## Finding the strain along [001] under uniaxial stress that gives BaBiO3 (C2/m) the wanted mean nearest-neighbour distance

So here's the problem: for BaBiO3 (C2/m), what strain along [001] under uniaxial stress gives a mean nearest-neighbour distance of 2.275 Å, to within 0.001 Å? We'll work it out with r2SCAN calculations in VASP. Runs exist for 0, +1.5, +3 and +4.5 %. Those are the only settings we can pick from.

We start at 0 % and get 2.262 Å.

The current value is too low. It is known that stretching a crystal usually moves its atoms apart. Following that, the next setting is +1.5 %, with a result of 2.268 Å.

A straight line through the last two results hits the target at roughly +3.3 %. The nearest setting to that is +3 %, which gives 2.275 Å.

That meets the target of 2.275 Å within the tolerance. The search took three runs in total.